**Screening of crystals that contain cadmium for elastic constant C13**

Which of 11 crystals that contain cadmium has an elastic constant C13 of 116 GPa, within 3 GPa? To answer this, the elastic constant C13 is calculated for one candidate at a time with MACE-MPA-0 in MACE. For each candidate, the formation energy is known from earlier calculations and is given here.

```
candidate,formation energy (eV/atom)
Zn6CdTe5Se2 (R3m),-0.5254
YCd4SbS2O2 (P4/mmm),-0.8463
CdAl2O4 (R3m),-2.5316
MgZnCd4O6 (P3m1),-1.4457
Zn5CdSe3S3 (P3m1),-0.7264
Ga2Cd3O6 (R3m),-1.4334
SrCd2As2 (P-3m1),-0.6369
HoGa3Cd2Co (P-4m2),-0.2447
In2CdGeAs4 (I-42m),-0.1679
MgZn2CdO4 (R3m),-1.7244
ZrCdO3 (R3c),-2.5507
```

Among crystals that contain cadmium, a higher formation energy has mostly gone with a lower elastic constant C13 in earlier results. The choice of candidate follows this.

The first candidate is Ga2Cd3O6, with a calculated elastic constant C13 of 94 GPa. Too low a result leads to MgZn2CdO4, a candidate with a lower formation energy (−1.7244 eV/atom). The calculation gives 71 GPa. With MgZn2CdO4, the value moves away from the target despite the rule of thumb, so the formation energy cannot be all that counts. The search proceeds. A lower formation energy is needed after this low result, and ZrCdO3, at −2.5507 eV/atom, is calculated next, giving 116 GPa. This crystal is therefore the one sought, and the search ends.